Identification of a crystal with a prescribed substitution energy among platinum-doped crystals

A substitution energy of -0.88 eV, within 0.08 eV, is sought among 13 platinum-doped crystals. For this purpose, the candidates are calculated individually with UPET at the PET-OMat-S level. The following table lists the distance to the site's neighbours of the candidates as determined in earlier calculations.

```
candidate	crystal structure	defect	mean distance to neighbours (Å)
RhBO3	R-3c	Pt-doped, cell of 40 atoms	2.061
CrIr3	Cu3Au type	Pt-doped, cell of 32 atoms	2.720
Ir	hcp	Pt-doped, cell of 36 atoms	2.766
LiZn3SbO6	R-3c	Pt-doped, cell of 44 atoms	2.392
NiCu	WC type	Pt-doped, cell of 36 atoms	2.565
NiRuSi4	P4/mmm	Pt-doped, cell of 24 atoms	2.505
NbCo2	cubic Laves	Pt-doped, cell of 24 atoms	2.472
Cu2O	Pn-3m	Pt-doped, cell of 24 atoms	2.034
CuSbS2	Pnma	Pt-doped, cell of 32 atoms	2.499
Cu3Ag3Au2	P4mm	Pt-doped, cell of 32 atoms	2.748
Cu8Ag3AuSn4	Cm	Pt-doped, cell of 32 atoms	2.809
IrRu5	R32	Pt-doped, cell of 24 atoms	2.715
TiSi	Pnma	Pt-doped, cell of 32 atoms	2.627
```

The choice of the next candidate was guided by earlier results for platinum-doped crystals, according to which the substitution energy mostly falls as the distance to the site's neighbours rises.

A first calculation is performed for Pt-doped TiSi and yields a substitution energy of 0.27 eV. With the result above the target, Pt-doped Ir is selected next for its larger distance to the site's neighbours of 2.766 Å. This yields 0.29 eV. Contrary to the expected trend, the value for Pt-doped Ir lies further from the target. This shows that the distance to the site's neighbours is not the only relevant factor, and further candidates are calculated. Since the value is too high, the search moves to a larger distance to the site's neighbours. For Pt-doped Cu8Ag3AuSn4, with 2.809 Å, -0.88 eV is obtained. As this value lies within the tolerance of the target, the search among the crystals was concluded with this candidate.